The question here is at which pressure the lattice parameter a of Hf3Nb3C4 (P3m1) reaches 3.18 Å, within 0.01 Å. We'll answer it with MACE-MPA-0 calculations in MACE 0.3.16. We can only run it at 0, 4, 8, 12 and 16 GPa, so those are the settings to pick from.

First try: 16 GPa, which gives 3.15 Å.

We know that pressure usually shortens the lattice parameters. With the current value too low, the sensible next step is 8 GPa, and that gives 3.18 Å. This is close enough to 3.18 Å, within the tolerance, so the search is done after two runs.